# Search of crystals that contain barium for a given elastic constant C11

This search looks for a crystal among 14 crystals that contain barium whose elastic constant C11 comes to 90 GPa, to within 10 GPa. Each is calculated in turn with PBEsol in VASP.

For each candidate, mean nearest-neighbour distance is already known from earlier calculations:

```
candidate              mean nearest-neighbour distance (Å)
BaSnO3 (R-3)                                          2.18
BaICl (half-Heusler)                                  3.38
Ba6GeO8 (Fm-3m)                                       2.35
BaMgC2O6 (R-3m)                                       1.53
BaNa4S2Cl2 (P4/mmm)                                   2.77
Ba2SbI (P3m1)                                         3.42
BaPbF6 (R-3m)                                         2.17
BaMg2Si2 (I4/mmm)                                     2.77
BaNaTa2O6 (P4/mmm)                                    2.17
BaSrGe (half-Heusler)                                 3.36
BaMgAl3 (I-4m2)                                       2.88
BaSr2Hf3O9 (P4/mmm)                                   2.22
BaCaHf2O6 (P4/mmm)                                    2.22
Ba2ZrPdO6 (Fm-3m)                                     2.18
```

Guide for the selection: in earlier results for crystals that contain barium, mean nearest-neighbour distances and elastic constants C11 mostly move in opposite directions.

The first crystal calculated is BaICl, with an elastic constant C11 of 43 GPa. Result too low. Next candidate BaSrGe, mean nearest-neighbour distance 3.36 Å, smaller than before. Result 52 GPa. The result is below target, so BaMgAl3, with a smaller mean nearest-neighbour distance of 2.88 Å, is next. It gives 83 GPa. That matches the target of 90 GPa, so this crystal is the answer. Search closed after three runs.